At which pressure does the density of Te3O4 (Pmmm) reach 5.120 g/cm³, within 0.030 g/cm³? Calculations with PBE+D3(BJ) in the unnamed code answer this. Only the values 0, 2, 4, 6 and 8 GPa can be sampled in the calculations.

We start at 0 GPa. The result is 4.894 g/cm³.

The value so far is too low. We know that pressure raises the density. The next run therefore used 4 GPa. It gave 5.295 g/cm³.

The last two runs, joined by a straight line, point to about 2.3 GPa. At 2 GPa, the nearest available setting, the result is 5.114 g/cm³.

The result is within the tolerance, so the search stops. In total we made three runs.